Goal of this workflow: among 13 bismuth-doped crystals, find one whose substitution energy is within 0.2 eV of 3.2 eV. The candidates are calculated one at a time in UPET at the PET-OMAD-S level. For reference, the candidates and their distances to the site's neighbours from earlier calculations are:

```
candidate   crystal structure                                                             defect  mean distance to neighbours (Å)
TaNb2Ru2W                P4mm                                         Bi-doped, cell of 24 atoms                             2.84
Mg3Zn2O5               I4/mmm                                         Bi-doped, cell of 50 atoms                             2.31
Ni3Si              Cu3Au type                                         Bi-doped, cell of 32 atoms                             2.58
Si3GeSn                    Cm                                         Bi-doped, cell of 30 atoms                             2.68
CdCu2SnSe4              I-42m                                         Bi-doped, cell of 32 atoms                             2.76
Si5Ge7                     C2                                         Bi-doped, cell of 36 atoms                             2.70
TaNb2C3                  Immm  Bi-doped, +2% biaxial strain in the (001) plane, cell of 30 atoms                             2.34
Si3Ge2SnC2                R3m                                         Bi-doped, cell of 32 atoms                             2.31
Si2GeC                     Cm                                         Bi-doped, cell of 32 atoms                             2.69
Ni4SiGe                Pmn2_1                                         Bi-doped, cell of 24 atoms                             2.62
Li3Pb                   Fm-3m                                         Bi-doped, cell of 32 atoms                             2.86
WSiC2                  P6_3mc                                         Bi-doped, cell of 32 atoms                             2.24
CuInS2                  I-42d                                         Bi-doped, cell of 32 atoms                             2.78
```

For bismuth-doped crystals, earlier calculations suggest that as distance to the site's neighbours rises, substitution energy tends to fall. The choice of the next candidate follows this trend.

The first candidate is Bi-doped Li3Pb, and its substitution energy comes out at -0.7 eV.

Below target. Going to a smaller distance to the site's neighbours, we calculate Bi-doped Ni3Si (2.58 Å) and get 3.3 eV.

That matches 3.2 eV within the tolerance, so this crystal is the one, found after two runs.